What strain along [0001] under uniaxial stress brings the uniaxial stress of Ga2In2AsP3 (R3m) to 3.5 GPa? We accept anything within 0.4 GPa and find it with PBEsol calculations in VASP. The settings we can run are -3, -1.5, +1.5 and +3 %, and those are the only ones available to us.

The first run is at −1.5 %, and it gives −1.9 GPa. The result is too low. It helps to recall that more stretching needs more tensile stress. Following that, we try +1.5 %, which gives 1.9 GPa.

The linear estimate from the last two runs is about +2.8 %. We take +3 %, the nearest setting we have, which gives 3.7 GPa. This result is close enough to the target of 3.5 GPa, which ends the search.

For reference, the table collects all of those runs in sequence.

```
strain (%),uniaxial stress (GPa)
-1.5,-1.9
1.5,1.9
3,3.7
```